### Search among crystals that contain oxygen for a specified value of the density

Calculations with PBEsol in GPAW are used to find, among 12 crystals that contain oxygen, a crystal whose density equals 6.55 g/cm³ to within 0.10 g/cm³. Only one candidate is calculated at a time.

The table below summarizes the mean atomic mass of each candidate, which does not need to be calculated.

| candidate | structure | mean atomic mass (u) |
|---|---|---|
| Nb2SeCO2 | P2_1 | 51 |
| MgTiO3 | R3c | 24 |
| Zr2SiGeO8 | I-4 | 34 |
| KLaSn2O6 | I-42m | 51 |
| ZnCu2O4 | I4_1/a | 37 |
| ZrHfTi2O8 | Amm2 | 41 |
| ZnGa2O4 | spinel | 38 |
| Zn2SnO3 | I-4m2 | 50 |
| NbVBi2O8 | I-4m2 | 57 |
| Ca3TiO5 | I4/mcm | 28 |
| TiCu2WO6 | R-3 | 45 |
| SrTaPbBiO6 | Cm | 78 |

Candidates were chosen with reference to earlier results for crystals that contain oxygen, which show that a higher mean atomic mass mostly goes with a higher density.

1. A first calculation is performed for ZnGa2O4 and yields a density of 6.04 g/cm³.
2. Since the value is too low, the search moves to a higher mean atomic mass. For ZrHfTi2O8, with 41 u, 6.61 g/cm³ is obtained.

This crystal is thus the one sought, and no further candidates were calculated. In total, two runs were made.